I want to know at which biaxial strain in the (001) plane the volume per atom of Al2GaInP4 (Cm) reaches 21.1 Å³, within 0.1 Å³. I answer this with PBEsol calculations in VASP. The available runs cover -4.5, -3, -1.5 and 0 % and nothing in between.

I start at 0 % and get 21.5 Å³. At this point the value was too high, and it is known that stretching a crystal usually gives it more volume. Following that, I tried −1.5 %, which gave 21.1 Å³. This lies close enough to the target of 21.1 Å³, and I stopped after two runs.